Among 14 films with (100) faces that contain oxygen, which one has an ionisation energy of 5.185 eV, within 0.200 eV? PBEsol calculations in GPAW 26.7.0 are run for one candidate at a time. The table below gives the mean nearest-neighbour distance of every candidate. These values come from earlier calculations.

```json
[
  {"candidate": "HfTiO4(100)", "crystal structure": "I-4m2", "film": "7.8 Å", "mean nearest-neighbour distance (Å)": 1.9043},
  {"candidate": "SnSiO4(100)", "crystal structure": "I-4", "film": "7.9 Å", "mean nearest-neighbour distance (Å)": 1.6899},
  {"candidate": "SiGeO4(100)", "crystal structure": "Pmn2_1", "film": "8.4 Å", "mean nearest-neighbour distance (Å)": 1.7621},
  {"candidate": "Ti2CO2(100)", "crystal structure": "I-4m2", "film": "8.2 Å", "mean nearest-neighbour distance (Å)": 1.8893},
  {"candidate": "HfSnO4(100)", "crystal structure": "Cmmm", "film": "13.6 Å", "mean nearest-neighbour distance (Å)": 2.0253},
  {"candidate": "TiO2(100)", "crystal structure": "rutile", "film": "11.5 Å", "mean nearest-neighbour distance (Å)": 1.8785},
  {"candidate": "HfSiO4(100)", "crystal structure": "P-42_1m", "film": "6.7 Å", "mean nearest-neighbour distance (Å)": 1.7107},
  {"candidate": "TiSiO4(100)", "crystal structure": "Cmmm", "film": "15.6 Å", "mean nearest-neighbour distance (Å)": 1.7991},
  {"candidate": "RbTlO(100)", "crystal structure": "P4/nmm", "film": "12.7 Å", "mean nearest-neighbour distance (Å)": 2.2859},
  {"candidate": "NbSi2BiO8(100)", "crystal structure": "I-4m2", "film": "10.2 Å", "mean nearest-neighbour distance (Å)": 1.7327},
  {"candidate": "KLaTiO4(100)", "crystal structure": "P4/nmm", "film": "9.5 Å", "mean nearest-neighbour distance (Å)": 2.0996},
  {"candidate": "ZrO2(100)", "crystal structure": "Pca2_1", "film": "7.9 Å", "mean nearest-neighbour distance (Å)": 2.0130},
  {"candidate": "Sr2TiSnO6(100)", "crystal structure": "I4/m", "film": "8.4 Å", "mean nearest-neighbour distance (Å)": 2.0376},
  {"candidate": "Al2O3(100)", "crystal structure": "C2/m", "film": "5.7 Å", "mean nearest-neighbour distance (Å)": 1.7964}
]
```

For films with (100) faces that contain oxygen, earlier results indicate that the ionisation energy is mostly lower where the mean nearest-neighbour distance is larger. The search uses this to decide which candidate to try.

KLaTiO4(100) is calculated first. It gives 4.518 eV.

The result is below the target. HfSnO4(100) has a smaller mean nearest-neighbour distance (2.0253 Å) and is tried next. It gives 7.572 eV.

Linear estimate: a mean nearest-neighbour distance of about 2.0834 Å. Nearest remaining candidate: Sr2TiSnO6(100), with 2.0376 Å. Result: 6.245 eV.

No match found. Going by the results so far and the search rule, the wanted crystal should have a mean nearest-neighbour distance from 2.0376 Å to 2.0996 Å. No untried candidate has a mean nearest-neighbour distance in this range. The closest result was 4.518 eV, for KLaTiO4(100).